Goal: a mean nearest-neighbour distance of 1.965 Å (within 0.002 Å) for SrCu2O2 (I4_1/amd), to be reached by adjusting the strain along [001] under uniaxial stress. All runs used TM in VASP. The runs were limited to -2, -1, 0, +1 and +2 %. No other settings were possible.

First run at 0 %: 1.974 Å.

The value so far was too high. Since stretching a crystal usually moves its atoms apart, the next run used -1 %, on the side this pointed to, and gave 1.965 Å.

The result lay within the tolerance, so the search stopped there.